For Si3Ge5Sn2 (I-4m2) we seek the biaxial strain in the (001) plane that brings its band gap to 0.75 eV, allowing a tolerance of 0.02 eV. The calculations are run with HSE06 in VASP. It should be borne in mind that the atomic positions and cell shapes come from a prior relaxation with PBEsol. Only the settings -1.2, 0, +1.2 and +2.4 % can be computed. Intermediate values are not available.

The first run, at +1.2 %, gives 0.68 eV.

We are below the target, but with only one point we cannot say which way to move. A run at 0 % gives 0.74 eV. This lies within the tolerance, so we are finished after two runs.